The question here is at which biaxial strain in the (0001) plane the mean nearest-neighbour distance of FeCo3S8 (R-3) comes to 2.2073 Å, to within 0.0010 Å. Calculations with PET-OMat-S in UPET 0.3.1 are used to find it. We are restricted here to a fixed set of settings, namely -2, -1, 0, +1 and +2 %.

A first run at +2 % gives a value of 2.2150 Å. We know that stretching a crystal usually moves its atoms apart. With the current value too high, this points to 0 % as the next setting, and the run there gives 2.2032 Å. A straight line through the last two runs reaches the target at about +0.7 %. The nearest setting available is +1 %, which gives 2.2103 Å. Since the neighbouring settings 0 % and +1 % give results on either side of the target of 2.2073 Å, and both fall outside the tolerance, the search cannot succeed with the settings available. The nearer result belongs to +1 %, at 2.2103 Å. Linear interpolation between the two suggests a setting of about +0.6 %.